**Setting the share of Ga replaced by In to match a wanted density for GaAlP2 (P3m1)**

The question here is at which share of Ga replaced by In the density of GaAlP2 (P3m1) reaches 3.332 g/cm³, within 0.020 g/cm³. We answer it with PBE calculations in VASP 6.6.1. Calculations are possible at 0, 33.3, 66.7 and 100 %, and at no other settings.

Our first setting is 66.7 %, which gives 3.474 g/cm³. Too high so far. A second run at 100 % will show which direction to take, and it gives 3.600 g/cm³.

A linear estimate from the last two runs suggests 29 %. The nearest setting on offer is 33.3 %, and it gives 3.327 g/cm³. The result falls within the tolerance, which completes the search.